This study seeks the biaxial strain in its plane that brings the minimum direct gap of WTeSe (single layer) to 1.66 eV, within 0.03 eV, by means of WC calculations with FLEUR. The crystal structures entering these calculations had been optimized with PBEsol. The set of settings at which runs were possible comprises -2, -1, 0, +1 and +2 % and no others.

We begin at 0 %, which gives 1.50 eV. The value lies below the target. To establish the direction of change, a second run at -2 % is made, giving 1.78 eV.

A linear estimate based on the last two runs places the target near -1.1 %. The closest available setting is -1 %, which yields 1.64 eV. With this result inside the tolerance, the search is complete after three runs in total.

A summary of all runs, arranged in the order in which they were made, is provided below.

| strain (%) | minimum direct gap (eV) |
|---|---|
| 0 | 1.50 |
| -2 | 1.78 |
| -1 | 1.64 |